Search over biaxial strain in the (110) plane for the minimum direct gap of TiO2 (I4_1/amd)

Looking for the biaxial strain in the (110) plane that gives TiO2 (I4_1/amd) a minimum direct gap of 2.29 eV (within 0.01 eV). Using PBEsol in SIESTA. Settings are limited to 0, +1.5, +3 and +4.5 %. Other values cannot be run.

Initial setting 0 %. Got 2.42 eV.

The first run used the setting at one end of the range. Its value was too high. Only settings on one side are left, so +3 % is next. It gives 2.29 eV.

This is within the tolerance of the target. The search ends.